Finding the pressure at which WSi2 (I4/mmm) reaches a given product of resistivity and mean free path

Using PBE in VASP, we search for the pressure at which the product of resistivity and mean free path of WSi2 (I4/mmm) lies within 0.100 ×10⁻¹⁶ Ω m² of 46.275 ×10⁻¹⁶ Ω m². The setting cannot be varied freely here, because results can be obtained at 0, 2, 4, 6 and 8 GPa and at no other values.

The first run, at 2 GPa, gives 48.179 ×10⁻¹⁶ Ω m². The value is above the target. Since one run alone does not show the direction, we try 4 GPa next and obtain 47.540 ×10⁻¹⁶ Ω m². From a linear estimate through the last two runs, the target should lie near 8.0 GPa. The closest setting on offer is 8 GPa, which gives 46.237 ×10⁻¹⁶ Ω m². This falls within the tolerance, and with it the search ends after three runs in all.